A target band gap among crystals that contain aluminium

Which of 10 crystals that contain aluminium has a band gap of 0.433 eV, within 0.050 eV? Calculations with PBEsol in VASP, one candidate at a time, can find out. These values rest on structures that had already been relaxed with a different method, PBE.

Already on hand for all candidates is the mean atomic mass, given below.

```
candidate               mean atomic mass (u)
AlGaSe3 (Cc)                              67
Ca4TaNbAl2O12 (I4/mmm)                    34
AlFe (CsCl type)                          41
Y2AlN3 (P-3m1)                            41
MnAlNiSi (F-43m)                          42
Al6CoRh3Ru2 (Pmmm)                        61
AlGaInBSb4 (Cm)                           89
YScAl2O6 (P4/mmm)                         28
Al2CS (R3m)                               25
MnAlNiSn (F-43m)                          65
```

Guided by earlier results for crystals that contain aluminium, the search relies on the finding that those with a higher mean atomic mass mostly show a smaller band gap. To begin, MnAlNiSn is calculated. Its band gap is 0.000 eV. Below the target, then. Next in line is Al6CoRh3Ru2, chosen for its lower mean atomic mass of 61 u, and it gives 0.000 eV. To bring the value up, a crystal with a lower mean atomic mass is chosen: MnAlNiSi, at 42 u. It gives 0.000 eV. Since the value is below the target, YScAl2O6 follows, its mean atomic mass of 28 u being lower. It returns 1.761 eV. Since the value is above the target, Y2AlN3 follows, its mean atomic mass of 41 u being higher. It returns 0.419 eV. This crystal fits, and the search ends here.